The task: find the share of K replaced by Cs that gives KI (rock salt) a longitudinal speed of sound of 2.420 km/s, within 0.020 km/s. We calculate with PET-OMAD-S in UPET 0.3.1. We restrict the search to the settings we can compute, which are 0, 25, 75 and 100 %.

We start at 0 %. The result is 2.464 km/s. The first run used a setting at one end of the range and gave a value that is too high. Only settings on one side remain. The next run therefore uses 25 %, which gives 2.350 km/s. Two neighbouring settings, 0 % and 25 %, enclose the target of 2.420 km/s. Still, both results miss the tolerance, and no setting lies between them. We take 0 % as the closest, at 2.464 km/s. The straight-line estimate for the target is about 10 %.